We want the volume per atom of AlGaSbAs (P3m1) to equal 25.744 Å³, within 0.080 Å³. The setting we vary is the biaxial strain in the (0001) plane. Each run is an LDA calculation in Quantum ESPRESSO. Keep in mind that only a few settings are available. They are -2, -1, 0, +1 and +2 %.

The first run is at 0 %. It gives 24.902 Å³.

The current value is too low. Here the physics helps, since stretching a crystal usually gives it more volume. The next setting is therefore +2 %. It gives 25.690 Å³. That is what we wanted. The target of 25.744 Å³ is reached within the tolerance, and the search ends after two runs.